## Thickness of a film with (100) faces as a handle on the mean nearest-neighbour distance of Si2GeSnC2 (Imm2)

In this exercise, the thickness of a film with (100) faces is varied until the mean nearest-neighbour distance of Si2GeSnC2 (Imm2) lies within 0.0020 Å of 2.0143 Å. The mean nearest-neighbour distance is calculated with SevenNet-l3i5 in SevenNet. The settings that can be run are 4.7, 6.2, 7.8 and 9.3 Å, and nothing in between.

We start at 9.3 Å and obtain 2.0302 Å. Since the starting setting was an extreme one and its result came out too high, the search can only move in one direction. Trying 7.8 Å gives 2.0277 Å.

That moved in the right direction, though not far enough. Going further, to 6.2 Å, gives 2.0139 Å. This meets the target: at 6.2 Å the value is 2.0139 Å, close enough to 2.0143 Å, after three runs in total.